# A screen of crystals of space group P6/mmm for a chosen c-axis product of resistivity and mean free path

Calculations with r2SCAN in VASP, performed for one candidate at a time, were used to find which of 14 crystals of space group P6/mmm has a c-axis product of resistivity and mean free path of 9.732 ×10⁻¹⁶ Ω m², within 0.800 ×10⁻¹⁶ Ω m². Below, the candidates are listed together with their volume per atom, taken from earlier calculations.

| candidate | volume per atom (Å³) |
|---|---|
| TaB2 | 9.14 |
| AlB2 | 8.43 |
| ZrP2 | 16.36 |
| ZrB2 | 10.29 |
| LaCu2 | 20.62 |
| ZrC2 | 9.85 |
| LaRu2 | 22.78 |
| TaP2 | 14.62 |
| YSi2 | 19.11 |
| YB2 | 12.15 |
| Al2Mo | 14.97 |
| SrSi2 | 22.69 |
| NbP2 | 14.75 |
| YGa2 | 20.83 |

Guided by earlier results for crystals of space group P6/mmm, candidates were chosen on the basis that a larger volume per atom mostly goes with a larger c-axis product of resistivity and mean free path among them. We began with YSi2, whose c-axis product of resistivity and mean free path comes out as 13.062 ×10⁻¹⁶ Ω m². Being too high, the value calls for a smaller volume per atom. For ZrP2, with 16.36 Å³, the result is 10.880 ×10⁻¹⁶ Ω m². Following the linear estimate of about 14.91 Å³ for the volume per atom, the next candidate was Al2Mo (14.97 Å³), which yields 9.975 ×10⁻¹⁶ Ω m². At 9.975 ×10⁻¹⁶ Ω m², Al2Mo satisfies the condition.